A target electron affinity among films that contain oxygen

Here we search among 13 films that contain oxygen for one with an electron affinity of 4.9 eV, within 0.1 eV. Each candidate is calculated in turn with LDA in CP2K. The geometries were not relaxed in this step, but earlier with r2SCAN.

From earlier calculations, the band gap of each candidate is already known, and the table below lists these values.

| candidate | crystal structure | film | band gap (eV) |
|---|---|---|---|
| V2Mn2O7(010) | C2/m | 12.8 Å | 0.4 |
| TiGeO4(100) | I-4m2 | 7.4 Å | 2.9 |
| In2O3(010) | Pbcn | 8.3 Å | 0.3 |
| CaTiO3(001) | Pnma | 10.7 Å | 2.6 |
| LaSO(110) | Cmce | 8.0 Å | 1.8 |
| CdHClO(11-20) | P6_3mc | 9.1 Å | 2.7 |
| ScInO3(0001) | R-3 | 19.1 Å | 2.9 |
| CaMoO4(001) | I4_1/a | 5.7 Å | 3.5 |
| La2ZnNiO6(11-20) | R-3 | 5.5 Å | 0.2 |
| MnSeO3(100) | Pnma | 6.0 Å | 1.0 |
| ScGaCu2O4(11-20) | P-3m1 | 7.7 Å | 0.9 |
| MgCd3O4(010) | Amm2 | 12.9 Å | 0.6 |
| ZnO(110) | zinc blende | 11.3 Å | 1.1 |

Among films that contain oxygen, a larger band gap has mostly gone together with a smaller electron affinity in earlier results. This helps us decide which candidate to try.

We start with LaSO(110), which gives 2.1 eV. The value is too low. La2ZnNiO6(11-20) has a smaller band gap, namely 0.2 eV, so it comes next, giving 6.0 eV. From the last two results, a straight line reaches the target at a band gap of about 0.7 eV. We take MgCd3O4(010) (0.6 eV), the nearest remaining candidate, and get 5.3 eV. A straight line through the last two results puts the target at a band gap of about 0.8 eV. Of the candidates left, ScGaCu2O4(11-20) comes nearest (0.9 eV), and it gives 3.8 eV. The results so far and the rule that guided the search indicate that the crystal we are after should have a band gap between 0.6 eV and 0.9 eV. None of the untried candidates falls in that range, so the search ends here without a match. The closest result was that of MgCd3O4(010), at 5.3 eV.